**Screening crystals that contain nitrogen for a chosen formation energy**

Among 10 crystals that contain nitrogen, one with a formation energy of -0.236 eV/atom is sought. The tolerance is 0.040 eV/atom. Candidates are calculated one after another with r2SCAN+D4 in the unnamed code.

The following table gives the volume per atom of each candidate. The values come from earlier calculations.

```
candidate,structure,volume per atom (Å³)
HgH4C3NCl2,P-1,13.871
Si3N4,P31c,10.377
Al6AsPN4,P3m1,13.412
AlN,wurtzite,10.320
HgH4C3NF2,P-1,9.881
GaN,wurtzite,11.257
Zn2GaNO2,Cmc2_1,11.590
SiBPN4,R3,11.655
HgH4C3I2N,P-1,17.963
In2PN,Pmn2_1,19.871
```

The choice of candidates is guided by earlier results. For crystals that contain nitrogen, those with a larger volume per atom mostly have a higher formation energy.

A first calculation for AlN yields a formation energy of -1.684 eV/atom. This is below the target. The next crystal is In2PN, whose volume per atom of 19.871 Å³ is larger. It gives -0.117 eV/atom. By a straight line through the last two points, the target lies near a volume per atom of 19.146 Å³. Of the candidates left, HgH4C3I2N is closest, with 17.963 Å³. It yields -0.229 eV/atom. The result matches the target of -0.236 eV/atom within the tolerance. The search ends with this crystal.